Goal: find the share of S replaced by Te at which the volume per atom of Ga2In2Se3S (P3m1) is 28.5 Å³, give or take 0.1 Å³. The calculations are done with PBE+D3(BJ) in VASP. Runs can only be done at the following settings: 0, 33.3, 66.7 and 100 %.

At 66.7 %, the first calculation gives 27.8 Å³.
That falls short of the target. To see which way to go we need a second run, at 0 %, and it gives 26.3 Å³.
A linear estimate from the last two runs gives about 98 %. The nearest setting we can use is 100 %, and it gives 28.4 Å³.
The target of 28.5 Å³ is met within the tolerance, and the search ends here.